The target is a mean nearest-neighbour distance of 2.537 Å for ThNi2Ge2 (I4/mmm), within 0.001 Å. The corresponding biaxial strain in the (001) plane is located by a sequence of r2SCAN calculations in the unnamed code. The set of settings at which runs are possible is limited to -0.75, 0, +0.75 and +1.5 %.

The search begins at 0 %, where the value is 2.532 Å. The current value is too low. It is known that stretching a crystal usually moves its atoms apart. The search therefore moves to +1.5 %, which yields 2.543 Å.

A linear estimate from the last two runs gives about +0.68 %. Since +0.75 % is the nearest available setting, it is used next, yielding 2.537 Å. The target, 2.537 Å, is thus reached within the tolerance after three runs.